Search over biaxial strain in the (0001) plane for GeSiC2 (P-6m2). Goal: mean nearest-neighbour distance 1.820 Å ± 0.002 Å. Each run uses LDA in GPAW. The available settings are limited to -0.75, 0, +0.75 and +1.5 %.

The first run, at -0.75 %, gives 1.805 Å. The last result was too low. Given that stretching a crystal usually moves its atoms apart, +0.75 % is chosen next. It yields 1.833 Å. From a straight line through the two latest results, the target is expected near +0.05 %. At 0 %, the nearest setting available, the result is 1.819 Å. The target was 1.820 Å. This result is within tolerance, and the search stops here.

All runs described above are listed below in the order performed.

```
strain (%)  mean nearest-neighbour distance (Å)
-0.75                                     1.805
0.75                                      1.833
0                                         1.819
```